Share of Ga replaced by B as a control on the mean nearest-neighbour distance of GaAlAs2 (P3m1)

Using SevenNet-0 in SevenNet, we look for the share of Ga replaced by B that brings the mean nearest-neighbour distance of GaAlAs2 (P3m1) to 2.484 Å, within 0.010 Å. We restrict the search to 0, 33.3, 66.7 and 100 %, since these are the only settings at which a run is possible.

Our first setting is 100 %. It gives 2.211 Å. Our first choice is the setting at one end of the range, and the result is too low. Only one side is left to search. We continue with 66.7 %, which gives 2.259 Å. The value approaches the target but does not reach it. At 33.3 %, further along, we get 2.316 Å. The direction is right and the step too short, so we continue to 0 % and obtain 2.484 Å. We are now within the tolerance, so no further run is needed. The search takes four runs in total.